This search looks for the thickness of a film with (010) faces at which CsGeBr2Cl (Cm) has a minimum direct gap of 2.4 eV, within 0.1 eV. Each run uses BLYP in Quantum ESPRESSO. Geometries were taken from an r2SCAN relaxation done beforehand. Runs are available only at 4, 8, 12 and 16 Å.

Starting at 12 Å, the calculation gives 2.8 eV.

This lies above the target. A single run cannot show the trend, so the next run is at 4 Å. The result is 3.5 eV.

The value moved away from the target. So the next run is at 16 Å, in the other direction. It gives 2.4 eV.

This is within the tolerance of the target, so the search stops.